At which share of Sn replaced by Bi does the lattice parameter c of Sn5Se7 (C2/m) come to 12.83 Å, within 0.01 Å? This was determined from PET-OMat-S calculations in UPET. Apart from 0, 6.67, 10 and 20 %, no settings are accessible to the runs.

The initial run was done at 6.67 % and yields 12.74 Å. Because the value lies below the target and the direction is unknown after one run, a run at 10 % followed. It gives 12.73 Å.

The last step went the wrong way, so 0 %, on the other side, is tried next. It gives 12.82 Å. The result is close enough to the target of 12.83 Å, and three runs were needed in total.